Goal: find the pressure that gives TaC (P3m1) a change in volume per atom of −1.627 %, to within 0.100 %. Each run is a PBEsol calculation in the unnamed plane-wave code. We can only run the calculations at 2, 4, 6 and 8 GPa.

Starting at 2 GPa yields −0.837 %. The first run used an end setting and gave a value that was too high. Only settings on one side remain. The next is 6 GPa, which gives −2.417 %. The linear estimate is about 4.0 GPa. We use 4 GPa, the nearest setting, and obtain −1.642 %. That is close enough to −1.627 %. The search stops after three runs.